Finding the pressure that gives Al2O3 (R-3c) the wanted Debye temperature

The task is to find the pressure at which the Debye temperature of Al2O3 (R-3c) reaches 1027 K, within 1 K. We answer this with PET-OMAD-S calculations in UPET 0.3.1. The settings we are able to run are 0, 1.5, 3, 4.5 and 6 GPa, and no others.

Starting at 0 GPa, we obtain 1002 K. The first run, at the outermost setting, gave a value that is too low. With that, the search can only move in one direction. Next comes 1.5 GPa, with a result of 1009 K. From the last two runs, a linear estimate puts the target at roughly 5.4 GPa. We run at 6 GPa, as close as we can get, and obtain 1027 K. That is close enough to 1027 K, and the search ends after three runs.